Search for a specified density of states near the Fermi level in crystals of space group I-4m2 that contain tin

Which of 8 crystals of space group I-4m2 that contain tin has a density of states near the Fermi level of 0.77 states/eV per atom, within 0.02 states/eV per atom? We answer this by calculating the density of states near the Fermi level of one candidate after another with PBE in CP2K 2026.2. For each candidate, the mean atomic mass is available in advance, as listed below.

| candidate | mean atomic mass (u) |
|---|---|
| Si4Ge2SnC3 | 41.23 |
| Si2GeSnC2 | 45.26 |
| GeSn | 95.67 |
| Ge5Sn | 80.31 |
| LaPdRuSn2 | 116.76 |
| SiSn | 73.40 |
| SnBi | 163.84 |
| Zr2Ge2SnC | 76.40 |

Earlier results for crystals of space group I-4m2 that contain tin link a higher mean atomic mass to a higher density of states near the Fermi level in most cases, and the candidates are chosen accordingly. We start with SiSn, which gives 0.42 states/eV per atom. The value is too low. We therefore turn to LaPdRuSn2, whose mean atomic mass is higher at 116.76 u, and obtain 0.77 states/eV per atom. The search is thus complete after two runs, with this crystal as the result.